Suppose we need the minimum direct gap of Ba2SnO4 (I4/mmm) to be 2.84 eV, within 0.01 eV. Calculations with PBEsol in VASP tell us which biaxial strain in the (001) plane achieves this. Calculations are available only at the following settings: -1.5, 0, +1.5 and +3 %.

A first calculation at +1.5 % yields 2.91 eV. Since the result is too high and one point says nothing about the trend, we add a run at 0 %. It gives 3.00 eV. Following a straight line through the previous two results leads to about +2.7 %, so the next run is at +3 %. It gives 2.83 eV. This is within the tolerance, so the search ends here after three runs.